The goal is an ionisation energy of 5.848 eV for LiAlO2 (R-3m), within 0.004 eV. We change the thickness of a film with (11-20) faces and calculate the ionisation energy with PBEsol, using the unnamed code. The available settings are 5.6, 8.4, 11.2 and 14 Å. No other values can be used.

Run 1 is at 5.6 Å. We get 5.959 eV.

The first run used the setting at one end of the range, and its value is too high. Only settings on one side are left. The next run uses 8.4 Å. It gives 5.868 eV.

We keep going in the same direction. At 11.2 Å we get 5.848 eV.

The result is within the tolerance. The search is done.